Nb2Co7 (C2/m): which biaxial strain in the (100) plane gives a strain normal to the plane of 1.9 %, to within 0.2 %? Calculations with PBEsol in VASP should answer this. Only -1.6, -0.8, +0.8 and +1.6 % can be run, and nothing else is available.

Starting at -0.8 % gives 1.1 %.

As the value is too low and a crystal that is stretched in a plane usually gets thinner across it, the search moves to -1.6 %. This gives 2.0 %.

This is close enough to 1.9 %, so the search ends here, after two runs.

Interpolated between runs: 1.9 % exactly at roughly -1.511 %.